Runs with PBEsol in VASP are to find the biaxial strain in the (11-20) plane at which the strain normal to the plane of AlGa2As2P (P3m1) is 0.9 %, within 0.1 %. Only -1.5, -0.75, +0.75 and +1.5 % are available as settings.

Run 1, at +0.75 %, gives −0.4 %. The result so far is too low, and a crystal that is stretched in a plane usually gets thinner across it. −0.75 % is therefore next and gives 0.4 %. A straight line through the last two runs reaches the target near −1.69 %. The nearest available setting is −1.5 %, which gives 0.9 %. This is within tolerance, and the search ends after three runs.

The runs described above are listed below in the order they were made.

```
strain (%)	normal strain (%)
0.75	-0.4
-0.75	0.4
-1.5	0.9
```